This section searches 12 crystals that contain copper for one whose density is 7.05 g/cm³, within 0.20 g/cm³. Each candidate is calculated separately with PBEsol in the unnamed plane-wave code. Known values of the mean atomic mass for all candidates are given in the table.

```
candidate      structure  mean atomic mass (u)
Cu4SO              P-43m                    50
TiTlCuN2           P-4m2                    69
CuIr2             I4/mcm                   149
In2Cu          CdI2 type                    98
TbCuAs2           P4/nmm                    93
LiZr4CuS8          F-43m                    49
Al2Cu2Te3S            C2                    74
CuRh                Pmmn                    83
Ti2CoCuSb2           R3m                    77
In4Cu4Te3SeS4         P1                    81
GdScCuO4            Cmcm                    47
VCu3              P4/mmm                    60
```

Previous results for crystals that contain copper show mean atomic mass and density rising together in most cases, those with a higher mean atomic mass having a higher density. This was used to direct the search.

1. Starting with LiZr4CuS8, the calculated value is 4.12 g/cm³.
2. The value falls short of the target. The next candidate therefore has a higher mean atomic mass: TiTlCuN2, at 69 u, which gives 7.10 g/cm³.

Its value lies within the tolerance, and it is thus the crystal sought.